For LiSiNO (Pca2_1), the thickness of a film with (100) faces that gives a band gap of 3.538 eV within 0.009 eV is determined with rev-vdW-DF2, using VASP 6.6.1. Before these calculations, the structures were relaxed with PBEsol. Only the settings 5.2, 7.8, 10.4 and 13 Å are available for runs.

At 13 Å, a value of 3.567 eV is obtained in the first run.

The first run was made at one end of the available settings, and its value was too high. Only settings on one side remain, so 7.8 Å was run next. It gave 3.476 eV.

A run at 10.4 Å follows, as the target lies between the results at 7.8 Å and 13 Å. The value obtained is 3.533 eV.

The target of 3.538 eV is thereby met within the tolerance. No further runs are needed.